At which biaxial strain in the (001) plane does the strain normal to the plane of PdSeS (Pca2_1) come to 0.445 %, within 0.070 %? This is answered with calculations using rVV10 in the unnamed code. At settings other than -1.5, -0.75, +0.75 and +1.5 %, no runs could be done.

At -1.5 %, the first calculation gives 0.682 %.

Up to this point the value was too high. It is known that a crystal that is stretched in a plane usually gets thinner across it, so the search moved to +0.75 % and obtained -0.327 %.

From a straight line through the last two runs, the target should be reached near -0.97 %. The run at -0.75 %, the nearest available setting, gives 0.310 %.

No available setting meets the target. The results for -1.5 % and -0.75 % enclose 0.445 %, yet both lie outside the tolerance. Of these, -0.75 % comes closest with 0.310 %. Interpolating in a straight line gives about -1.02 % for the setting that would match.

The runs described so far are summarised below in the order in which they were made.

| strain (%) | normal strain (%) |
|---|---|
| -1.5 | 0.682 |
| 0.75 | -0.327 |
| -0.75 | 0.310 |